Among 10 crystals of four elements, a crystal with a density of states near the Fermi level of 0.204 states/eV per atom within 0.010 states/eV per atom is sought. The density of states near the Fermi level is calculated for one candidate at a time, with LDA+U in GPAW. The geometries used here were obtained from an earlier relaxation with PBE.

The mean atomic mass is already known for each candidate and is listed below.

| candidate | mean atomic mass (u) |
|---|---|
| NaNb2FeO6 (P4/mmm) | 36 |
| LaCoSeO2 (Pmm2) | 62 |
| LaTiFe2O6 (P3m1) | 39 |
| LaLu2TiO6 (P3m1) | 63 |
| Li4FeCuO4 (P2/m) | 21 |
| FeRuSb2O6 (R3) | 50 |
| TlCuC2O6 (R-3) | 39 |
| Mn2SbAsO6 (R3m) | 40 |
| LaTiBi2O6 (P3m1) | 70 |
| LaTiAl2O6 (P3m1) | 34 |

Among crystals of four elements, a higher mean atomic mass has mostly gone with a higher density of states near the Fermi level in earlier results. The choice of candidate is guided by this.

Calculation of the first candidate, LaCoSeO2, yields 0.400 states/eV per atom. With the result too high, LaTiFe2O6 is calculated next, as its mean atomic mass of 39 u is lower. The value obtained is 0.206 states/eV per atom. The target of 0.204 states/eV per atom is met, so this is the crystal that was looked for.